Which strain along [100] under uniaxial stress gives IrWO4 (I4_1md) a uniaxial stress of 1.831 GPa, within 0.400 GPa? This is found by calculation, with PBEsol in VASP. No setting other than -1.6, -0.8, +0.8 and +1.6 % can be run.

The first run, at -1.6 %, gives -5.279 GPa.

-0.8 % is tried next because the value so far is too low and more stretching needs more tensile stress. The result is -2.476 GPa.

Drawing a straight line through the last two results puts the target near +0.43 %. At +0.8 %, the nearest available, the value is 2.079 GPa.

This lies close enough to the target of 1.831 GPa, and the search stops after three runs.